Runs with PBE in GPAW 26.7.0 determine at which biaxial strain in the (100) plane the mean nearest-neighbour distance of Cd3Te2S (I-4m2) comes to 2.7152 Å, within 0.0010 Å. The available settings are limited to -1, 0, +1 and +2 %.

The first run, at 0 %, gives 2.7268 Å. The result so far is too high. The search continues on the side indicated by the fact that stretching a crystal usually moves its atoms apart, with -1 % giving 2.7150 Å. This satisfies the target within tolerance, and the search ends.